Question: which of 8 crystals of space group P2_1 that contain sulfur reaches a band gap of 1.27 eV, to within 0.07 eV? Candidates are run one after another with PBE in GPAW. The volume per atom of every candidate is already known from earlier calculations:

| candidate | volume per atom (Å³) |
|---|---|
| ZrTiS4 | 19.442 |
| CoAuAs2S2 | 17.368 |
| Ni2TeCS2 | 15.803 |
| SiGeS4 | 25.440 |
| KAgGeS3 | 26.653 |
| LiAgGeS3 | 21.939 |
| NaAgGeS3 | 24.484 |
| Hf2S3O | 19.144 |

For crystals of space group P2_1 that contain sulfur, earlier results point to a rule: a larger volume per atom usually means a larger band gap. That guides the choice of candidates. First up is ZrTiS4. Its band gap comes out at 0.40 eV. Since that is too low, we pick NaAgGeS3, whose volume per atom is larger at 24.484 Å³. Its result is 1.28 eV. So this is the crystal we were looking for.